The task is to find, among 9 crystals that contain hafnium, one whose maximum zone-centre phonon frequency without LO shift equals 163.0 cm⁻¹ within 20.0 cm⁻¹. Calculations with r2SCAN in VASP are done one candidate at a time. Each candidate's volume per atom is available from earlier calculations. These values appear in the table that follows.

```
candidate         volume per atom (Å³)
HfAg (P4/nmm)                     19.2
Hf2Cd (I4/mmm)                    21.5
HfTaC (P3m1)                      14.9
Sr2HfO4 (I4/mmm)                  15.2
HfMoN2 (P4/mmm)                   10.8
BaHf2PbO6 (Pmm2)                  14.3
HfSnS4 (Imma)                     23.4
HfSiO4 (Cmmm)                     10.1
HfTaC2 (P4/mmm)                   11.7
```

The choice is guided by a trend. For crystals that contain hafnium, those with a larger volume per atom mostly show a lower maximum zone-centre phonon frequency without LO shift.

1. The search starts with Hf2Cd, which gives 142.2 cm⁻¹.
2. The value is too low. A smaller volume per atom is called for, so HfAg comes next (19.2 Å³). The result is 164.4 cm⁻¹.

This meets the target. The value for HfAg is 164.4 cm⁻¹, close enough to 163.0 cm⁻¹. The search took two runs.